## Screening crystals that contain tellurium by density

Among 13 crystals that contain tellurium, we look for one with a density of 4.907 g/cm³ ± 0.100 g/cm³. Candidates are calculated one by one with PET-OMat-S in UPET.

The following table gives the mean atomic mass, already known, for each candidate.

| candidate | structure | mean atomic mass (u) |
|---|---|---|
| Sn2TeSe | C2/m | 111.0 |
| BeCdTeSe | R3m | 82.0 |
| Mg2HgTe3 | Imm2 | 105.3 |
| Ge4Te2SeS | C2/m | 82.1 |
| ZnCuTeS | R3m | 72.1 |
| BeTe | zinc blende | 68.3 |
| Pb2TeSe | P4/mmm | 155.2 |
| Zn2TeSe | P-6m2 | 84.3 |
| Hg3TeS2 | I-4m2 | 132.2 |
| NbTe4 | P4/mcc | 120.7 |
| Mg2Cd2Te3Se | Pmm2 | 91.9 |
| Be4CdTeS4 | R3m | 40.4 |
| Cd6Te4SeS | Cm | 108.0 |

Among crystals that contain tellurium, a higher mean atomic mass has mostly gone with a higher density in earlier results, and the search uses this.

The search starts with Be4CdTeS4, which yields 3.728 g/cm³. This is too low, so the next candidate has a higher mean atomic mass: BeTe, at 68.3 u. It gives 4.986 g/cm³. That matches the target of 4.907 g/cm³, and the search among the crystals stops here.